# Target transverse strain of K3SbSe4 (R3c) by varying the strain along [11-20] under uniaxial stress

At which strain along [11-20] under uniaxial stress does the transverse strain of K3SbSe4 (R3c) reach 0.290 %, within 0.060 %? Calculations with PBEsol in VASP answer this. The possible settings are -1.5, -0.75, +0.75 and +1.5 %, and no others.

The run at +1.5 % comes first and gives -0.511 %. So far the result is too low, and a crystal that is stretched in one direction usually shrinks across it. The search therefore moves to +0.75 %, with -0.235 %. A linear estimate from the last two runs puts the target at about -0.68 %, so we run the closest setting, -0.75 %, and get 0.276 %. That is within tolerance, so no further run is needed. The search took three runs.